### MgCd5S6 (P31m): strain along [0001] under uniaxial stress required for a target volume per atom

Question: at which strain along [0001] under uniaxial stress does the volume per atom of MgCd5S6 (P31m) reach 25.924 Å³, within 0.010 Å³? Answered by calculations with PET-OMat-S in UPET. Only the following settings are open for runs: 0, +1, +2 and +3 %.

Run 1, at 0 %, gives 25.632 Å³. So far the value is too low. The next run uses +1 %, chosen because stretching a crystal usually gives it more volume. It gives 25.727 Å³.

From a linear estimate through the last two points, the target lies at about +3.1 %. The nearest setting available is +3 %, which gives 25.924 Å³. The target was 25.924 Å³, and this result is within tolerance. Done.

Below is a list of each run from first to last.

| strain (%) | volume per atom (Å³) |
|---|---|
| 0 | 25.632 |
| 1 | 25.727 |
| 3 | 25.924 |